For CF4 (C2/c), runs with r2SCAN+D3(BJ) in the unnamed plane-wave code search for the pressure that brings the minimum direct gap to 10.517 eV, within 0.020 eV. Sampling is restricted to 0, 0.5, 1 and 1.5 GPa, with nothing in between.

With 0.5 GPa as the starting point, the value is 10.669 eV. Since the value is too high and a single run cannot tell the direction, 1 GPa is tried next, giving 10.773 eV. A straight line through the last two runs reaches the target at about -0.23 GPa. The nearest available setting, 0 GPa, gives 10.531 eV. The target of 10.517 eV is met within the tolerance, and the search is complete after three runs.

All runs described above are listed below in the order in which they were made.

\begin{tabular}{lr}
\hline
pressure (GPa) & minimum direct gap (eV) \\
\hline
0.5 & 10.669 \\
1 & 10.773 \\
0 & 10.531 \\
\hline
\end{tabular}